This search looks for the biaxial strain in the (001) plane at which the density of Pb2SeS (P4/nmm) equals 7.661 g/cm³ within 0.020 g/cm³. Each run is an r2SCAN calculation in VASP. Runs are possible at -1.5, -0.75, 0, +0.75 and +1.5 %, and at no settings outside this list.

The run at 0 % comes first and gives 7.758 g/cm³. The value so far is too high. Since stretching a crystal usually lowers its density, I moved to +1.5 %, which gave 7.553 g/cm³. A linear estimate from the last two runs puts the target near +0.71 %, so I run at +0.75 %, the closest setting available. It gives 7.654 g/cm³. So the answer is +0.75 %, with 7.654 g/cm³, found in three runs.